The task is to find, among 11 crystals that contain germanium, a crystal with a density of states at the Fermi level of 0.782 states/eV per atom, within 0.020 states/eV per atom. Candidates are calculated one at a time with r2SCAN in VASP. All structures were relaxed with PBEsol before these calculations.

The candidates and their known mean atomic mass are as follows.

```
candidate    structure  mean atomic mass (u)
PdPtGe2           P4mm                111.69
NiPtSiGe        Pmn2_1                 88.62
PdPtGe2         Pmc2_1                111.69
Ni3PdGe4            Pm                 71.63
Mn2AlGaGe2        P4mm                 58.64
Ta3Ni3SiGe2        P-6                 99.14
LaYPt4Ge4         P4mm                129.87
CaGe2             R-3m                 61.78
SiGeC             P3m1                 37.58
Ta3Ir3SiGe2        P-6                143.65
TiNbSi3Ge           C2                 49.61
```

In earlier results for crystals that contain germanium, the density of states at the Fermi level is mostly higher when the mean atomic mass is higher. This relation is used to select the next candidate.

The search starts with SiGeC, which gives 0.182 states/eV per atom. Since the value falls short of the target, a crystal with a higher mean atomic mass is chosen next. This is LaYPt4Ge4, at 129.87 u, which gives 0.510 states/eV per atom. The value lies below the target, so Ta3Ir3SiGe2, whose mean atomic mass is higher at 143.65 u, is calculated next. It gives 0.770 states/eV per atom. The result agrees with the target of 0.782 states/eV per atom within the tolerance. The search ends with this crystal.